# Finding a suitable mean nearest-neighbour distance among crystals of space group Pm-3n

Among 12 crystals of space group Pm-3n, we search for one whose mean nearest-neighbour distance equals 2.668 Å to within 0.010 Å. Each candidate is calculated in turn with PET-OMat-S in UPET 0.3.1.

We start from the mean atomic mass of the candidates, which is known and listed here.

```
candidate,mean atomic mass (u)
MgNi3O4,33.05
TaGe3,99.71
Nb3Rh,95.41
Nb3Ge,87.84
Tl3Au,202.53
Ti3Cu,51.79
V3Ga,55.64
Ti3Ag,62.87
Nb3Si,76.70
Mo3Ge,90.12
Fe3Si,48.91
PtMo3,120.73
```

Earlier results for crystals of space group Pm-3n show that those with a higher mean atomic mass mostly have a larger mean nearest-neighbour distance. This trend guides the choice among the candidates.

The search starts with Fe3Si, whose mean nearest-neighbour distance is found to be 2.314 Å. Being below the target, this result leads us to Nb3Rh, which has a higher mean atomic mass of 95.41 u. The calculation returns 2.663 Å. This crystal is therefore the one being looked for, and the search stops.